This page tracks a search for the pressure that brings the maximum atomic spin moment of FeRuBi2O6 (C2/m) to 2.82 μB within 0.02 μB, with each run done in SIESTA at the AM05 level. Runs are only possible at the following settings: 0, 1.5, 3 and 4.5 GPa.

The first run, at 0 GPa, gives 3.19 μB. Since the extreme setting we began with gave a value that was too high, the search could only proceed in one direction. Running 3 GPa next gave 2.98 μB. The linear estimate from the last two runs is about 5.3 GPa. The closest setting we can use is 4.5 GPa, which yields 2.81 μB. With that, the result sits within the tolerance of the target, and the search closes after three runs.